### Finding the biaxial strain in its plane that gives ZrSnSe4 (single layer) the required film height

The question is at which biaxial strain in its plane the film height of ZrSnSe4 (single layer) reaches 3.132 Å, within 0.010 Å. We answer it with PBE calculations in SIESTA 5.4.2. Only the settings 0, +1.5, +3 and +6 % can be used here, so any value in between has to be judged from these runs.

Starting at 0 %, we obtain 3.227 Å. Starting from an extreme setting, the first result was too high. Settings on that side are exhausted by definition, so we move inward to +3 %. The result there is 3.134 Å. This is acceptably close to the target of 3.132 Å, so the search is complete.